We looked for the biaxial strain in the (001) plane at which the density of CsGeI2Br (Pmmm) comes to 4.74 g/cm³, allowing a tolerance of 0.01 g/cm³. Each run used PET-OMAD-S in UPET 0.3.1. Calculations are available only at the following settings: -1, 0, +1 and +2 %.

The first run, at -1 %, gives 4.87 g/cm³.
The value so far is too high. Since stretching a crystal usually lowers its density, the next setting to try is 0 %, which gives 4.81 g/cm³.
A straight-line estimate through the last two runs lands at about +1.2 %. Since +1 % is the nearest available setting, that was run next, giving 4.74 g/cm³.
The search is finished: the result lies within the tolerance, reached in three runs.

The following table gathers the runs described above, listed in the sequence in which they were made.

| strain (%) | density (g/cm³) |
|---|---|
| -1 | 4.87 |
| 0 | 4.81 |
| 1 | 4.74 |